### Selecting from tin-doped crystals by substitution energy

LDA calculations in VASP, one candidate at a time, are used to find which of 14 tin-doped crystals reaches a substitution energy of 0.919 eV within 0.200 eV.

From earlier calculations, the candidates have the following changes in volume per atom:

| candidate | crystal structure | defect | change in volume (%) |
|---|---|---|---|
| BaZrO3 | cubic perovskite | Sn-doped, cell of 40 atoms | −0.547 |
| GaInSbAs | R3m | Sn-doped, +1.5% biaxial strain in the (0001) plane, cell of 28 atoms | 0.967 |
| GaInSb2 | R3m | Sn-doped, cell of 28 atoms | −0.423 |
| Co3NiSi8 | Pm-3m | Sn-doped, cell of 24 atoms | 3.244 |
| Al10WMo | P312 | Sn-doped, cell of 36 atoms | 1.349 |
| GaInO3 | P6_3/mmc | Sn-doped, cell of 30 atoms | 1.161 |
| ScInCu2O4 | P-3m1 | Sn-doped, cell of 32 atoms | 2.000 |
| TiTaNbC3 | P3m1 | Sn-doped, cell of 24 atoms | 1.507 |
| LiInTeO | Pmm2 | Sn-doped, cell of 32 atoms | 0.435 |
| MgAl2InSi2 | Pmn2_1 | Sn-doped, cell of 24 atoms | 3.111 |
| Li2NbBiO6 | R3 | Sn-doped, cell of 40 atoms | −1.074 |
| Al2O3 | R-3 | Sn-doped, cell of 40 atoms | 4.588 |
| BaTiO3 | cubic perovskite | Sn-doped, cell of 40 atoms | 1.457 |
| TiMnIn2O6 | P-6m2 | Sn-doped, cell of 30 atoms | 1.818 |

For tin-doped crystals, earlier results link a larger change in volume per atom mostly to a higher substitution energy. This guides the selection.

The calculation begins with Sn-doped ScInCu2O4 and yields 6.293 eV. The result exceeds the target. Next is Sn-doped Li2NbBiO6, with a smaller change in volume per atom of −1.074 %, which yields −0.711 eV. The linear estimate is a change in volume per atom of about −0.359 %. Sn-doped GaInSb2, whose change in volume per atom is −0.423 %, comes nearest and gives 0.465 eV. Since the value lies below the target, we turn to Sn-doped LiInTeO, whose change in volume per atom is larger at 0.435 %. It gives 0.130 eV. The step to Sn-doped LiInTeO went the wrong way, showing that the change in volume per atom is not all that counts. We continue. Since the value lies below the target, we turn to Sn-doped GaInSbAs, whose change in volume per atom is larger at 0.967 %. It gives 0.328 eV. The value is too low. Sn-doped Al10WMo, with a larger change in volume per atom (1.349 %), gives 0.958 eV. The search stops here: this is the crystal sought.